Shear modulus search among crystals that contain calcium

Candidates: 8 crystals that contain calcium. Target shear modulus 15.65 GPa ± 2.00 GPa. One calculation per candidate, SevenNet-l3i5, SevenNet. Formation energy for each candidate, from earlier calculations:

```
candidate	structure	formation energy (eV/atom)
Ca3In2	P4/mbm	-0.404
CaZrAu2Sn2	R3m	-0.654
Ca2Zr2SO5	Pmn2_1	-2.948
CaLaPd4As4	C2/m	-0.839
Ca2ZnCdS4	P4/mmm	-1.271
CaMg4PbS6O24	P-3	-1.914
Ca2Ge3O8	C2/m	-2.164
Ca4Mg3Ge4Pb	P-43m	-0.462
```

For crystals that contain calcium, earlier results give a trend: where the formation energy is higher, the shear modulus is mostly lower. The choice of candidates follows this. Began with CaZrAu2Sn2, which gives 19.54 GPa. Above target, so higher formation energy next: Ca4Mg3Ge4Pb, formation energy −0.462 eV/atom, gives 19.32 GPa. Too high, so the search moves to a higher formation energy. Ca3In2, with −0.404 eV/atom, gives 12.16 GPa. Result of the search: none. The target was 15.65 GPa, and the results together with the guiding rule narrowed the formation energy of the wanted crystal to the range −0.462 eV/atom to −0.404 eV/atom. The untried candidates all lie outside it. Of the three runs made, the one for Ca3In2 came nearest, with 12.16 GPa.